This section determines the share of Ag replaced by Li at which AgF (CsCl type) attains a density of 2.745 g/cm³, within 0.300 g/cm³, using PBEsol calculations carried out in Quantum ESPRESSO 7.5. Calculations are available at 0, 50, 75 and 100 % and at no other settings.

We begin at 0 %, where the calculation yields 8.189 g/cm³. Too high a value from the first run, made at the end of the available range, leaves only one direction open. The next run therefore uses 75 % and gives 4.146 g/cm³. The change was right in direction but too small. A run at 100 %, further along, yields 2.699 g/cm³. That is close enough to the target of 2.745 g/cm³, so no further run is needed. By interpolation between the runs, a value of exactly 2.745 g/cm³ lies at about 99.2 %.